Among 12 crystals that contain oxygen, I searched for a Young's modulus of 43.72 GPa within 10.00 GPa, running r2SCAN+rVV10 in the unnamed plane-wave code for one candidate at a time. The table lists the volume per atom for each candidate, from previous calculations.

| candidate | structure | volume per atom (Å³) |
|---|---|---|
| ZnGe2SnO5 | P3m1 | 14.58 |
| Mg2ZrTiO6 | P4/mmm | 12.26 |
| LaYI2O2 | Imma | 25.07 |
| BaO2 | I4/mmm | 16.32 |
| Sr4TaNbAl2O12 | I4/mmm | 11.95 |
| ScAlO3 | R3c | 9.69 |
| SrCaZr2O6 | Cmmm | 13.48 |
| MgSiO3 | R3c | 8.32 |
| CdSO4 | Pmn2_1 | 11.98 |
| PbGeO3 | Cmcm | 12.07 |
| Cu3AgO2 | R-3m | 13.87 |
| WMoO6 | Pmn2_1 | 12.29 |

In crystals that contain oxygen, the volume per atom and Young's modulus have mostly moved in opposite directions in earlier results: a larger volume per atom, a lower Young's modulus. That is used to pick the next candidate.

I started with WMoO6. Result: 130.27 GPa. Since the value is too high, a larger volume per atom is needed. ZnGe2SnO5, with 14.58 Å³, gives 46.26 GPa. This crystal meets the target within the tolerance. Total: two runs.